### Searching copper-doped crystals that contain nitrogen for a wanted maximum gap near the Fermi level

From 9 copper-doped crystals that contain nitrogen, find one with a maximum gap near the Fermi level of 0.7 eV, to within 0.1 eV. Candidates are calculated singly with r2SCAN in the unnamed plane-wave code. Given data: the change in volume per atom of every candidate, taken from earlier calculations.

```
candidate,crystal structure,defect,change in volume (%)
Zn3N2,Ia-3,"Cu-doped, cell of 40 atoms",0.0
Hf3N4,I-43d,"Cu-doped, cell of 28 atoms",0.1
ZnGeN2,Pna2_1,"Cu-doped, cell of 32 atoms",-0.2
Ba2ZnAsN,P2_1/m,"Cu-doped, cell of 40 atoms",-0.3
GaN,wurtzite,"Cu-doped, cell of 36 atoms",0.1
Mg2InSbN4,Pmn2_1,"Cu-doped, cell of 32 atoms",-0.4
ZnSiN2,Pna2_1,"Cu-doped, cell of 32 atoms",-0.1
Ge3N4,P6_3/m,"Cu-doped, cell of 42 atoms",0.6
BN,wurtzite,"Cu-doped, cell of 48 atoms",3.1
```

Since earlier results for copper-doped crystals that contain nitrogen mostly pair a larger change in volume per atom with a larger maximum gap near the Fermi level, this trend directs the search.

The search begins with Cu-doped GaN, which gives 1.5 eV.

Above the target: a smaller change in volume per atom is needed, and Cu-doped Mg2InSbN4, at -0.4 %, gives 0.4 eV.

Drawing a straight line through the last two results gives a change in volume per atom of about -0.3 % for the target. Next, then, is Cu-doped Ba2ZnAsN (-0.3 %), with 0.7 eV.

After three runs, Cu-doped Ba2ZnAsN gives 0.7 eV and so meets the target of 0.7 eV.